**The pressure at which TaB2 (P6/mmm) attains a specified lattice parameter c**

For TaB2 (P6/mmm), the question is which pressure yields a lattice parameter c of 3.303 Å, within 0.002 Å. The answer is sought through MACE-MPA-0 calculations performed with MACE. Only the settings 0, 2, 4 and 6 GPa are accessible to the calculations.

The run at 0 GPa returns 3.315 Å. At this stage the result is too high. It is known that pressure usually shortens the lattice parameters. The search therefore moves to 4 GPa, where the value is 3.290 Å. On a linear estimate from the last two runs, about 1.9 GPa is required. The run at 2 GPa, closest to this, gives 3.302 Å. This meets the target within the tolerance. The search concludes after three runs.